### Selection from crystals that contain germanium on the basis of minimum direct gap

Among 14 crystals that contain germanium, the one with a minimum direct gap of 0.701 eV, within 0.030 eV, was sought. The minimum direct gap was calculated for one candidate at a time at the vdW-DF-cx level with SIESTA 5.4.2. Prior to these calculations, all structures were relaxed at the rev-vdW-DF2 level. The candidates are listed below together with their known mean atomic mass.

```
candidate   structure  mean atomic mass (u)
Ge2TeSe        P2_1/m                    88
GeSnSe2          Pma2                    87
Y2Ge2Te5        P-3m1                   107
Sc2Ge2S5        P-3m1                    44
GeSnSe2        P2_1/m                    87
GeS              Pnma                    52
GeBi2Sb2I2       R-3m                   141
ScGe2SbTe5       P3m1                   106
Sc2Ge2Se5       P-3m1                    70
Ga2Ge2O5        P-3m1                    41
ScGe2SbSe5       P3m1                    79
GeSnS2           Pma2                    64
Ge2TeSe        Pmc2_1                    88
Ge2PBr         Pmn2_1                    64
```

The choice of the next candidate was based on earlier results for crystals that contain germanium, according to which a higher mean atomic mass is mostly accompanied by a smaller minimum direct gap. The first candidate was Sc2Ge2S5, for which a minimum direct gap of 0.935 eV was obtained. Since the value exceeded the target, GeSnS2, with a higher mean atomic mass of 64 u, was calculated next, yielding 0.708 eV. Agreement within the tolerance was thereby obtained, and the search among the crystals was ended after two runs.